### Among crystals that contain tin, a crystal with the wanted effective electron mass

We search 10 crystals that contain tin for an effective electron mass of 0.23 mₑ, within 0.01 mₑ, and calculate the effective electron mass for one candidate at a time with PBE in GPAW.

Earlier calculations give the minimum direct gap of each candidate, as listed below.

```json
[
  {"candidate": "SnSiO4 (P6_3)", "minimum direct gap (eV)": 3.0},
  {"candidate": "MgSnO3 (R-3)", "minimum direct gap (eV)": 2.9},
  {"candidate": "MgCd2SnS4 (Pmm2)", "minimum direct gap (eV)": 1.7},
  {"candidate": "CaSn2PbO6 (I-42m)", "minimum direct gap (eV)": 1.9},
  {"candidate": "Si5GeSnC5 (R3)", "minimum direct gap (eV)": 2.2},
  {"candidate": "RbKSn2I6 (P4/mmm)", "minimum direct gap (eV)": 0.4},
  {"candidate": "Si2GeSnO8 (Cmmm)", "minimum direct gap (eV)": 2.2},
  {"candidate": "Sn3As4 (P-43m)", "minimum direct gap (eV)": 0.5},
  {"candidate": "MgSnN2 (P-4m2)", "minimum direct gap (eV)": 0.8},
  {"candidate": "HfMn2SnO6 (R3)", "minimum direct gap (eV)": 1.1}
]
```

Among crystals that contain tin, a larger minimum direct gap mostly goes with a larger effective electron mass, according to earlier results. This guides which candidate I pick next.

The search opens with MgSnN2, which gives 0.11 mₑ.

Since the last value is too low, the next candidate is MgCd2SnS4, with a larger minimum direct gap of 1.7 eV. We obtain 0.39 mₑ.

Drawing a straight line through the last two points, we find the target at a minimum direct gap of roughly 1.2 eV. We choose HfMn2SnO6, whose minimum direct gap of 1.1 eV lies closest, and obtain 0.33 mₑ.

The search toward the target of 0.23 mₑ ends without a match. Based on the results and the rule I follow, the minimum direct gap should lie between 0.8 eV and 1.1 eV, but none of the candidates I have not yet tried falls there. The closest value belongs to HfMn2SnO6: 0.33 mₑ.